## A crystal with a chosen ionisation energy among films with (10-10) faces

The task is to find which of 10 films with (10-10) faces has an ionisation energy of 5.9 eV, to within 0.1 eV. We work through the candidates one by one. The calculations use r2SCAN+rVV10 in VASP. The structures used here come from an earlier relaxation with PBE.

The following table gives the band gap of every candidate, taken from earlier calculations.

| candidate | crystal structure | film | band gap (eV) |
|---|---|---|---|
| AlN(10-10) | P6_3/mmc | 14.3 Å | 2.14 |
| MgS(10-10) | P6_3mc | 7.0 Å | 3.26 |
| InP(10-10) | wurtzite | 14.6 Å | 1.17 |
| SiC(10-10) | wurtzite | 10.7 Å, H-capped | 3.12 |
| CdTe(10-10) | wurtzite | 12.1 Å | 1.56 |
| Y2Sc4Al3N9(10-10) | – | 8 Å, Y at the surface | 0.64 |
| Lu2Sc4Al3N9(10-10) | – | 8 Å, Lu at the surface | 0.68 |
| Sc2AlN3(10-10) | – | 8 Å, Sc at the surface | 1.02 |
| Sc4Al3Ga2N9(10-10) | – | 8 Å, Ga at the surface | 0.24 |
| SiGe3(10-10) | P6_3mc | 13.9 Å, H-capped | 0.83 |

The choice was guided by earlier results for films with (10-10) faces. In that group, those with a larger band gap mostly have a higher ionisation energy.

For Lu2Sc4Al3N9(10-10), the first candidate, we get 3.6 eV. Since the result is too low, we look for a larger band gap. SiC(10-10) has 3.12 eV. Its result is 5.2 eV. That value is too low. We move to a larger band gap and take MgS(10-10), whose band gap is 3.26 eV. The result is 6.9 eV. The closest result was SiC(10-10)'s, at 5.2 eV. It is still outside the range where the wanted crystal should be. That range is 3.12 eV to 3.26 eV for the band gap, based on the results so far and the search rule. No untried candidate falls inside it, so the search ends here.